The elastic constant C33 of crystals that contain selenium and the choice of a suitable crystal

Using revPBE+D3(BJ) in CP2K 2026.2, the elastic constant C33 is calculated for one candidate after another, in order to find which of 10 crystals that contain selenium reaches 84 GPa within 2 GPa.

The volume per atom of each candidate is known from earlier calculations and is listed below.

| candidate | structure | volume per atom (Å³) |
|---|---|---|
| Cd5TeSe4 | I-4m2 | 29.600 |
| Cd2SeS | P-4m2 | 26.613 |
| Zn2Hg2SeS3 | P3m1 | 22.978 |
| Zn2SeS | P-4m2 | 20.725 |
| Cd2HgTe2Se | I-4m2 | 32.372 |
| Cd3Hg2SeS4 | R3m | 25.957 |
| Bi2Se3 | R-3m | 27.423 |
| InSe | P6_3/mmc | 29.020 |
| Cd2HgSe2S | I-4m2 | 27.478 |
| Zn2Cd3SeS4 | R3m | 23.171 |

The choice is guided by earlier results for crystals that contain selenium: where the volume per atom is larger, the elastic constant C33 mostly takes a smaller value.

The first crystal calculated is Cd2HgTe2Se, with a result of 51 GPa.

To raise the result, the search moves to a smaller volume per atom: Cd2HgSe2S, with 27.478 Å³, gives 61 GPa.

The result lies below the target. The next choice is therefore Zn2Cd3SeS4, whose volume per atom of 23.171 Å³ is smaller. Its result is 113 GPa.

The last two results, joined by a straight line, point to a volume per atom of about 25.573 Å³. The nearest candidate left is Cd3Hg2SeS4 (25.957 Å³), which gives 83 GPa.

The result matches the target of 84 GPa within the tolerance, so this crystal is the one looked for, found after four runs.